For LiNbF6 (R-3), the biaxial strain in the (0001) plane is sought at which the volume per atom equals 15.559 Å³ within 0.050 Å³. The search uses PBE as implemented in CP2K. Only the settings -3, -2, -1 and 0 % are available for these runs.

A first calculation at 0 % returns 15.910 Å³. The value so far is too high. Since stretching a crystal usually gives it more volume, the next setting lies on the side this indicates, and -2 % gives 15.261 Å³.

A straight line through the last two runs reaches the target at about -1.1 %. The nearest available setting is -1 %, which gives 15.546 Å³. That lies within tolerance of the target of 15.559 Å³, and the search stops after three runs.